# Searching films that contain antimony for a target electron affinity

Which of these 11 films that contain antimony has an electron affinity of 4.57 eV, within 0.03 eV? I calculate the electron affinity one candidate at a time, with LDA in VASP. Before computing the values, I relaxed the structures with PBEsol.

I start from the band gaps calculated earlier for each candidate.

```
candidate         crystal structure                     film  band gap (eV)
AlGaSbAs(11-20)                P3m1                    8.4 Å           1.11
AlInSbAs(11-20)                 R3m                    8.6 Å           0.85
Al5Sb3As2(11-20)                  –  11 Å, As at the surface           1.22
Ge2BiSbTe5(010)                  Cm                   12.1 Å           0.49
Ga2SbAs(11-20)                  R3m                    8.3 Å           0.68
TlSbPBr(11-20)                  R3m                    4.0 Å           1.03
AlBSbAs(11-20)                 P3m1                    3.8 Å           0.71
Ir2SbAsS2(001)                 P2_1                    5.9 Å           0.38
Ca2SbCl(11-20)                 P3m1                   11.4 Å           1.10
GaSb(11-20)                wurtzite                    6.5 Å           0.42
GaBSb2(11-20)                   R3m                    8.0 Å           0.27
```

For films that contain antimony, I know from earlier results that the electron affinity is mostly smaller when the band gap is larger. I pick candidates accordingly.

The first calculation, for Ga2SbAs(11-20), gives 4.24 eV. That is below the target. Next is Ge2BiSbTe5(010), with a smaller band gap of 0.49 eV. Result: 4.29 eV. Too low a result was obtained, and the next candidate, GaBSb2(11-20), was picked for its smaller band gap of 0.27 eV. Its result is 4.59 eV. This crystal fits, which ends the search.